Task: find which of 13 crystals of four elements had a formation energy of -0.74 eV/atom, within 0.10 eV/atom. The formation energy was calculated with PW91 in SIESTA, one candidate at a time. Earlier calculations had given the volume per atom for every candidate. These values are listed below.

```
candidate,structure,volume per atom (Å³)
MgZn4SeS4,R3m,21.752
Cs2Rb2Se3S3,Cm,35.652
ScAgPt3O8,R3m,12.873
ZrHfMo4N6,C2/m,11.053
Ti3Ni3Si2Ge,P-6,13.580
AlGaInAs3,P3m1,25.965
Ti2VWO8,Pmmm,10.792
CoNi2PtSi4,Pm,13.036
In3AsPN,Pm,23.846
In3SbAsP,Pm,30.947
TiV2WO8,Pm,10.659
Be2HgSeS2,Imm2,18.733
BaAl2SnO6,P4/mmm,11.209
```

Guide for the choice: in earlier results for crystals of four elements, those with a larger volume per atom mostly also had a higher formation energy. Run 1 was on In3SbAsP. The formation energy came to -0.17 eV/atom. The last result was above the target. Next was AlGaInAs3, chosen for its smaller volume per atom of 25.965 Å³, and it gave -0.37 eV/atom. From a straight line through the last two points, the target lay at a volume per atom of about 16.748 Å³. Be2HgSeS2, at 18.733 Å³, was the closest match left, and it gave -0.67 eV/atom. That matched the target of -0.74 eV/atom within the tolerance, and the search among crystals stopped here.